**Finding the biaxial strain in the (001) plane that gives SrSiGePbO6 (Pmmm) the wanted mean nearest-neighbour distance**

To find at which biaxial strain in the (001) plane the mean nearest-neighbour distance of SrSiGePbO6 (Pmmm) comes to 2.0405 Å, within 0.0020 Å, we ran calculations with PBE+D3(BJ) in SIESTA 5.4.2. Runs are possible at -1.5, 0, +1.5 and +3 % and at no other setting.

We start at 0 %, which gives 2.0196 Å.

With the result too low, the choice of the next setting follows from the fact that stretching a crystal usually moves its atoms apart. Running +1.5 % gives 2.0303 Å.

From the last two runs, a linear estimate places the target near +2.9 %. The run at +3 %, the nearest available setting, gives 2.0397 Å.

With this result inside the tolerance, the search for 2.0405 Å is complete after three runs.